Pressure as a route to a target density in GaB3N4 (Imm2)

Calculations with PET-OMAD-S+D3(BJ) in UPET 0.3.1 serve to find the pressure that brings the density of GaB3N4 (Imm2) to 3.384 g/cm³, to within 0.030 g/cm³. Calculations are available only at 0, 2, 4, 6 and 8 GPa, so the answer must be chosen from these settings.

The first run, at 0 GPa, gives 3.172 g/cm³. Because pressure raises the density, a value that is too low calls for a move to 4 GPa. That setting gives 3.511 g/cm³. A straight line through the two latest results gives about 2.5 GPa for the target. The nearest available setting, 2 GPa, yields 3.391 g/cm³. This agrees with the target of 3.384 g/cm³ within the tolerance, so the search ends after three runs.